# Density of states near the Fermi level of Fe3Ni3Pt (R3m) as a function of biaxial strain in the (0001) plane

Question: at which biaxial strain in the (0001) plane does the density of states near the Fermi level of Fe3Ni3Pt (R3m) reach 0.92 states/eV per atom, within 0.01 states/eV per atom? Answered by calculations with LDA in SIESTA. All structures were first relaxed with PBE. Given: calculations can be carried out at -2.4, -1.2, 0, +1.2 and +2.4 % and at no intermediate or further setting.

Starting at 0 %: 1.00 states/eV per atom. Above the target, with no direction known from a single run. Run 2, at -2.4 %: 0.92 states/eV per atom. This is within the tolerance, and the search ends.